Finding the pressure that gives NaLiAs2F12 (R-3m) the wanted band gap

For NaLiAs2F12 (R-3m), the band gap should come to 5.08 eV, within 0.02 eV, and the task is to find the pressure that does this. Calculations are made with PBE in VASP 6.6.1. The calculations can be set up at 0, 1.5, 3, 4.5 and 6 GPa, and at no other settings.

At 3 GPa the result is 4.99 eV. Too low so far. Since a single run gives no direction, a second one follows at 1.5 GPa, with 4.90 eV.

A linear estimate from the last two points puts the target near 4.5 GPa. I run at 4.5 GPa, the closest setting, and get 5.07 eV. That is close enough to the target of 5.08 eV, and the search stops after three runs.